**A search for a given band gap among crystals that contain chlorine**

In this exercise, the band gap of 13 crystals that contain chlorine is calculated one at a time with PBEsol in the unnamed code until one comes within 0.200 eV of 5.838 eV.

Earlier calculations give the formation energy of each candidate, listed in the table below.

```
candidate,structure,formation energy (eV/atom)
CsCl,CsCl type,-2.0141
Ag10P2S8ICl3,Cm,-0.2815
Na3Ag2Cl5,Immm,-1.2802
Ba2Cl3F,Pmc2_1,-2.9481
Cs2Pb2Br3Cl3,Pmmm,-1.4789
Cu2ICl,P3m1,-0.2996
Ag2AuCl3,P-3m1,-0.2040
Cs3Sr2PbCl9,P-3m1,-2.0799
K4MoPbCl12,R-3m,-1.3951
Ca4ClF7,Pm,-3.6751
Au5BrCl4,I4/mmm,0.1803
Ag5NCl2,R-3m,0.3159
Ta2Cl,C2/m,-0.1117
```

The choice is guided by earlier results for crystals that contain chlorine, where a smaller band gap is mostly found together with a higher formation energy.

1. First, Ag2AuCl3 is calculated, giving 0.000 eV.
2. The result is too low, so the search moves to a lower formation energy. For Ca4ClF7, with -3.6751 eV/atom, the value is 5.880 eV.

Here the search ends, since this is the crystal we wanted.